### Picking one of the crystals that contain hafnium by its band gap

The search covers 9 crystals that contain hafnium, looking for a band gap of 3.738 eV within 0.100 eV. I calculated the band gap for one candidate at a time, with vdW-DF-cx in Quantum ESPRESSO. Before these calculations, the structures were relaxed with PBE, which is a different method from the one used for the values here. For each candidate, the mean atomic mass is already known, as listed below.

| candidate | mean atomic mass (u) |
|---|---|
| Zr3HfSe8 (P1) | 90.33 |
| ZrHfPb2O6 (Pmm2) | 78.01 |
| Zr3HfN4 (Cmmm) | 63.52 |
| Sr3Hf2O7 (I4/mmm) | 60.99 |
| BaHfInSi2 (Cmmm) | 97.36 |
| Zr3HfS8 (P1) | 59.05 |
| Hf3TiO8 (C222) | 59.28 |
| Zr3HfO8 (P1) | 48.35 |
| ZrHfNbN3 (I4mm) | 67.44 |

For crystals that contain hafnium, earlier results suggest a trend: the mean atomic mass and the band gap tend to move in opposite directions, so those with a higher mean atomic mass mostly have a smaller band gap. This guides which one to pick.

Starting with ZrHfPb2O6, the calculated band gap is 2.224 eV. The value is too low. Going to a lower mean atomic mass leads to Zr3HfN4 at 63.52 u, which gives 0.000 eV. The result for Zr3HfN4 moved away from the target, against the rule of thumb, so the mean atomic mass is not all that counts. The search goes on. Since the value falls short, the next candidate is Zr3HfO8, whose mean atomic mass of 48.35 u is lower. The result is 3.668 eV. With 3.668 eV, Zr3HfO8 is close enough to 3.738 eV. That makes three runs altogether.